Goal: a mean nearest-neighbour distance of 2.035 Å for Ti2SiPb3O9 (P4/mmm), within 0.002 Å, by choice of pressure. The runs are done with PET-OMat-S in UPET. The calculations can be set up for the following settings and no others: 0, 2.5, 5, 7.5 and 10 GPa.

At 5 GPa, the first calculation yields 2.051 Å. So far the result is too high. We know that pressure usually brings the atoms closer together. This points to 10 GPa as the next setting, which gives 2.036 Å. This meets the target of 2.035 Å within the tolerance, and the search stops.